## Which biaxial strain in the (0001) plane gives LuGa2InO6 (P-3m1) the wanted minimum direct gap

The question is at which biaxial strain in the (0001) plane the minimum direct gap of LuGa2InO6 (P-3m1) reaches 4.163 eV, within 0.010 eV. I answered it with HSE06@PBE calculations in GPAW 26.7.0. Structure relaxation was done earlier, with PBEsol. Runs are possible only at -3, -2, -1 and 0 %.

The first run, at 0 %, gives 3.974 eV.

With the first run at the limit of the range giving a value that was too low, every remaining setting lies on one side of it. Next in line was -1 %, which gave 4.062 eV.

The linear estimate from the last two runs is about -2.1 %. The closest setting available is -2 %, giving 4.162 eV.

This lies within the tolerance of the target, which ends the search.